# Selecting from crystals that contain mercury by formation energy

The aim is to find, among 17 crystals that contain mercury, a crystal whose formation energy is -0.1756 eV/atom to within 0.0300 eV/atom. Candidates are calculated one after another using PBEsol in Quantum ESPRESSO.

Known values of mean atomic mass for the candidates are listed in the following table.

```
candidate     structure  mean atomic mass (u)
Ba2MnHgO4        P4/mmm                    74
MgHg2Te3           P3m1                   135
La6InHgC2        P4/mmm                   117
HgSnPbS3           P3m1                   104
TiHg4GeSe8           C2                   111
Zn2Hg4Te3Se3         Pm                   129
HgPbO3             R-3c                    91
Hg5TeSe2S2        I-4m2                   135
Hg3Se2          P-42_1m                   152
Hg3TeSe2           P3m1                   148
Hg4SnTeS4           R3m                   118
Zn4Hg4Se3S5          Cm                    91
Zn3Hg2SeS4         Imm2                    80
MgHg2SeS2          P3m1                    95
HgPbTeSe           Pmm2                   154
MgCdHgTe3          P3m1                   120
CrHg6             Fm-3m                   179
```

Earlier results for crystals that contain mercury show that those with a higher mean atomic mass mostly also have a higher formation energy. This relation guides the choice of the next candidate.

1. For the first candidate, MgHg2Te3, the formation energy comes out as -0.3461 eV/atom.
2. Being too low, the last result points to a higher mean atomic mass. Hg3TeSe2, with 148 u, is calculated next and gives -0.1560 eV/atom.

Since the value is sufficiently close to the target of -0.1756 eV/atom, this is the crystal that was being looked for. The search required two runs.